We have 10 crystals that contain gold. We look for one with a basal-plane phonon-limited resistivity at 300 K of 18.83 μΩ cm, within 1.00 μΩ cm. Each candidate is calculated separately with PBEsol, using the unnamed plane-wave code. We already know the Drude plasma energy of every candidate from earlier calculations. The values are as follows.

| candidate | structure | Drude plasma energy (eV) |
|---|---|---|
| HfAu2 | I4/mmm | 2.918 |
| In2Ni3Au | P6/mmm | 4.995 |
| BaAu5 | P6/mmm | 5.196 |
| AuPt2 | I4/mmm | 6.347 |
| AuPd3 | I4/mmm | 5.319 |
| LaAu2Ge2 | I4/mmm | 4.859 |
| InAu5 | R32 | 7.503 |
| AuPdSn4 | P4/mmm | 6.747 |
| InAgAu2 | I-4m2 | 7.516 |
| InAu2 | I4/mcm | 6.606 |

Earlier results for crystals that contain gold show that those with a higher Drude plasma energy mostly have a lower basal-plane phonon-limited resistivity at 300 K. We use this to choose the next candidate. We start with AuPt2. The result is 9.97 μΩ cm. The value is below the target. The next candidate should have a lower Drude plasma energy. We take AuPd3, whose Drude plasma energy is 5.319 eV. The result is 9.13 μΩ cm. For AuPd3 the value moved the wrong way. The rule of thumb fails here. The Drude plasma energy alone does not decide the result. We continue. We are too low. A crystal with a lower Drude plasma energy should help. In2Ni3Au has 4.995 eV and gives 19.41 μΩ cm. This matches the target of 18.83 μΩ cm, so this crystal is the answer.